Exercise: which of 15 crystals of space group P3m1 that contain carbon has a band gap of 2.5 eV, within 0.1 eV? The band gap is calculated with HSE06 in VASP, one candidate at a time. The crystal structures were relaxed beforehand with PBEsol.

The mean atomic mass is known in advance for each crystal. Here are the values.

| candidate | mean atomic mass (u) |
|---|---|
| HfSi5C6 | 33 |
| SiPbC2 | 65 |
| Ta4WCN4 | 98 |
| SrMg2CO | 33 |
| TiWCN | 64 |
| SiSnC | 53 |
| GePbC2 | 76 |
| Nb4WCN4 | 62 |
| Si3GeC4 | 26 |
| Si5GeC6 | 24 |
| SnPbC2 | 87 |
| Si3PbC4 | 42 |
| BaTiCO | 53 |
| ZnGeCS | 46 |
| Al2CS | 25 |

Earlier results for crystals of space group P3m1 that contain carbon show that those with a higher mean atomic mass mostly have a smaller band gap. We use this to choose the next candidate.

We start with SnPbC2. The result is 0.5 eV. Too low. We move to a lower mean atomic mass and choose Si3PbC4 (42 u). This gives 1.2 eV. The result lies below the target. So we turn to Si5GeC6, which has a lower mean atomic mass of 24 u. Its value is 2.6 eV. The search ends here, since this crystal is the one we looked for.